## Finding the strain along [010] under uniaxial stress that gives TiSi2O6 (C2) a wanted density

The aim is to find the strain along [010] under uniaxial stress at which TiSi2O6 (C2) has a density of 2.59 g/cm³, to within 0.01 g/cm³. Runs are made with r2SCAN in VASP 6.6.1. The calculations are limited to -2, -1, 0, +1 and +2 %, and no other settings are possible.

The first run, at 0 %, gives 2.57 g/cm³.

Current value: too low. Because stretching a crystal usually lowers its density, the search moves toward −1 %. Result: 2.60 g/cm³.

The run at −1 % gives 2.60 g/cm³, close enough to 2.59 g/cm³. The search is finished after two runs.